For MgGeN2 (R-3m), runs with PET-MAD-S 1.6+D3(BJ) in UPET search for the biaxial strain in the (0001) plane that brings the density to 5.407 g/cm³, within 0.030 g/cm³. At settings other than -1.5, 0, +1.5 and +3 %, no runs can be done.

A first calculation at 0 % returns 5.619 g/cm³. Next is +1.5 %, chosen because stretching a crystal usually lowers its density and the value so far is too high. It gives 5.469 g/cm³. Still short of the target, so the search continues to +3 %: 5.326 g/cm³. No setting meets the tolerance. The neighbouring settings +1.5 % and +3 % bracket the target of 5.407 g/cm³, but neither result lies close enough. Closest is +1.5 %, at 5.469 g/cm³. A straight line between the two results reaches the target at about +2.2 %.

Run log, in chronological order:

```
strain (%)  density (g/cm³)
0                     5.619
1.5                   5.469
3                     5.326
```